Search among single layers for a given effective electron mass

This experiment searches 8 single layers for an effective electron mass of 0.229 mₑ, with a tolerance of 0.007 mₑ. The effective electron mass of each candidate is obtained separately with PBE in GPAW 26.7.0. Values of minimum direct gap from earlier calculations are given for all candidates in the table below.

| candidate | minimum direct gap (eV) |
|---|---|
| PbCl2 | 3.64 |
| ScSnSbTe4 | 0.61 |
| PbI2 | 2.84 |
| In2Te3 | 0.75 |
| InGe2SbS5 | 0.89 |
| PbBr2 | 3.15 |
| GePb3Se4 | 0.94 |
| BiPTe2Se | 0.78 |

Earlier work on single layers shows that a larger minimum direct gap is mostly found together with a larger effective electron mass, and this is used to direct the search.

1. First to be calculated is In2Te3, with 0.169 mₑ.
2. The result falls short of the target. The next candidate therefore has a larger minimum direct gap: GePb3Se4 (0.94 eV), which gives 0.225 mₑ.

This is the crystal that was sought, and the search ends.